**A search over crystals that contain niobium for a given maximum atomic spin moment**

Calculations with PBEsol in FLEUR MaX-R8.1 are used to identify which of 13 crystals that contain niobium has a maximum atomic spin moment of 2.341 μB, to within 0.090 μB. They are done one candidate at a time. Earlier calculations give the density of states near the Fermi level for each candidate, as shown below.

| candidate | structure | DOS within 0.2 eV of the Fermi level (states/eV per atom) |
|---|---|---|
| NbV2MoS6 | R3 | 0.692 |
| NbCrSe2 | P-6m2 | 0.394 |
| NbCo2Pt | P4/mmm | 0.600 |
| NbVO4 | Cmmm | 0.563 |
| NbMnSi | P-62m | 0.677 |
| Nb2CoRu | P4/mmm | 1.118 |
| NbCr2AlSe6 | R3 | 0.330 |
| Nb2CrN3 | I4/mmm | 0.498 |
| NbFe3 | Cu3Au type | 1.064 |
| NbCo | WC type | 1.270 |
| Nb2VN3 | I4/mmm | 0.624 |
| NbCrN2 | R-3m | 0.509 |
| Nb2FePt3 | R-3m | 1.279 |

The choice is guided by earlier results for crystals that contain niobium, which show that those with a higher density of states near the Fermi level mostly have a smaller maximum atomic spin moment. We begin with Nb2VN3, which gives 0.581 μB. Too low. We move to a lower density of states near the Fermi level and take NbCr2AlSe6, whose density of states near the Fermi level is 0.330 states/eV per atom. The result is 2.574 μB. A linear estimate from the last two results suggests a density of states near the Fermi level of about 0.364 states/eV per atom. The closest remaining candidate is NbCrSe2, at 0.394 states/eV per atom, which yields 3.487 μB. This departs from the rule of thumb: NbCrSe2 lies further from the target. The density of states near the Fermi level is thus not the only factor, and the search proceeds. Since the value lies above the target, NbCo2Pt follows, with its higher density of states near the Fermi level of 0.600 states/eV per atom. It yields 0.395 μB. The last two results indicate, by a linear estimate, a density of states near the Fermi level of roughly 0.470 states/eV per atom. Among those left, Nb2CrN3 with 0.498 states/eV per atom is nearest, and its result is 2.329 μB. With this value the target of 2.341 μB is met within the tolerance, and this crystal is taken as the one sought.